### Search among crystals of space group P4/mmm for a target transverse speed of sound

Which of 13 crystals of space group P4/mmm has a transverse speed of sound of 4.4 km/s, within 0.1 km/s? The transverse speed of sound is calculated with r2SCAN in the unnamed plane-wave code, one candidate at a time. Known beforehand for all candidates is the mean atomic mass, given here:

| candidate | mean atomic mass (u) |
|---|---|
| Sr2Ti2O5 | 39 |
| GaPd5P | 90 |
| YAlN2 | 36 |
| ZrTaGe2 | 104 |
| Ta2Al5Rh | 75 |
| HfTiPC | 67 |
| CoRuMo2 | 88 |
| BaHfZn2 | 112 |
| ZrAl6W | 55 |
| TiAl6W | 49 |
| Ba2ZrTiO6 | 51 |
| HfTiAsC | 78 |
| TiWC2 | 64 |

The choice of the next candidate follows a trend from earlier results for crystals of space group P4/mmm: where the mean atomic mass is higher, the transverse speed of sound is mostly lower. For ZrAl6W, the first candidate, the transverse speed of sound is 4.2 km/s. Since the value is below the target, the search moves to a lower mean atomic mass. TiAl6W, at 49 u, yields 4.4 km/s. This matches 4.4 km/s within the tolerance. The search ends here.